Selecting from crystals of two elements by minimum direct gap

Which of 13 crystals of two elements has a minimum direct gap of 1.2 eV, within 0.2 eV? The minimum direct gap is calculated for one candidate at a time with PBEsol in Quantum ESPRESSO. Prior to these calculations, the structures were relaxed with LDA. Each candidate's mean atomic mass is available beforehand and is shown below.

| candidate | structure | mean atomic mass (u) |
|---|---|---|
| SiO2 | rutile | 20 |
| ZnS | zinc blende | 49 |
| Si3N4 | P6_3/m | 20 |
| SiO2 | C222_1 | 20 |
| SnO2 | rutile | 50 |
| Ge3N4 | P6_3/m | 39 |
| Sn3N4 | P6_3/m | 59 |
| TiO2 | P4_2/mnm | 27 |
| ZnO | P4_2/mnm | 41 |
| GeO2 | P3_121 | 35 |
| SiO2 | Ima2 | 20 |
| Ga2O3 | C2/m | 37 |
| GeO2 | rutile | 35 |

Among crystals of two elements, a higher mean atomic mass has mostly gone together with a smaller minimum direct gap in earlier results, and the choice of candidates is guided by this.

For ZnS, the first candidate, the minimum direct gap comes out as 2.2 eV. With the result above the target, we continue with Sn3N4, whose mean atomic mass is higher at 59 u. It gives 0.3 eV. A linear estimate from the last two results places the target near a mean atomic mass of 54 u. The closest remaining candidate is SnO2 (50 u), which yields 1.1 eV. The search thus ends with this crystal, which meets the target within the tolerance.